The aim here is to find the thickness of a film with (110) faces for which InAgSe2 (I-42d) has a minimum direct gap of 2.4 eV, to within 0.1 eV. Calculations were carried out with VASP at the r2SCAN level. Runs are available at 4.3, 6.4, 8.6 and 10.7 Å and at no other settings.

The initial setting of 6.4 Å results in 1.7 eV. The value falls short of the target. To establish the direction of change, we ran a second calculation at 10.7 Å, which yields 1.3 eV. This moves away from the target. Going in the opposite direction to 4.3 Å yields 2.4 eV. The target of 2.4 eV is met at 4.3 Å, where the value is 2.4 eV. This required three runs in total.